The task is to find the pressure that brings the density of GaBP2 (P3m1) to 3.92 g/cm³, within 0.01 g/cm³. Each run is an LDA calculation in CP2K 2026.2. Only the settings 0, 1.5, 3 and 6 GPa are open to us.

We begin at 3 GPa. The result is 3.96 g/cm³. So far the value is too high. We know that pressure raises the density. The search therefore moves to 0 GPa. The result is 3.87 g/cm³.

By a linear estimate, the target lies at about 1.7 GPa. The nearest setting available is 1.5 GPa, which yields 3.92 g/cm³. The target is reached at 1.5 GPa, with 3.92 g/cm³. This took three runs.